The search covers 10 crystals with the Heusler structure that contain lead, with an elastic constant C12 of 165 GPa, within 5 GPa, as the aim. One candidate at a time is calculated with PET-OMat-S in UPET.

The following table gives, for each candidate, the formation energy obtained in earlier calculations.

```
candidate  formation energy (eV/atom)
Li2InPb                       -0.2715
Ni2RuPb                        0.4312
LiSnPb2                       -0.1071
Ac2ZnPb                       -0.3586
Li2CdPb                       -0.2666
ZnNi2Pb                        0.1026
FeRu2Pb                        0.3930
VPd2Pb                        -0.0144
VNi2Pb                         0.2211
CdCu2Pb                        0.2316
```

In crystals with the Heusler structure that contain lead, as earlier results show, the elastic constant C12 mostly rises with the formation energy, being higher where the formation energy is higher, and the choice follows this. Starting with VPd2Pb, the result is 125 GPa. This result is too low, so a crystal with a higher formation energy is taken next: VNi2Pb, with a formation energy of 0.2211 eV/atom. It gives 137 GPa. Since the result is too low, FeRu2Pb is taken next, with its higher formation energy of 0.3930 eV/atom. It gives 157 GPa. The result is too low, which points to a higher formation energy. The next candidate is therefore Ni2RuPb, with a formation energy of 0.4312 eV/atom, and it gives 166 GPa. This crystal matches the target, and the search ends here.